## Strain along [0001] under uniaxial stress at which Si2GeN4 (R3m) attains the wanted volume per atom

For Si2GeN4 (R3m), the strain along [0001] under uniaxial stress giving a volume per atom of 9.01 Å³ within 0.02 Å³ is located with PET-OMat-S calculations in UPET. Calculations can be carried out only at -3, -1.5, 0, +1.5 and +3 %.

Starting at +1.5 %, the result is 9.11 Å³. It is known that stretching a crystal usually gives it more volume. With the current value too high, -1.5 % was therefore chosen next, and 8.89 Å³ was obtained.

The linear estimate based on the last two runs is +0.1 %. Taking the nearest available setting, 0 %, yields 9.00 Å³. Since the target is reached within the tolerance, the search is complete.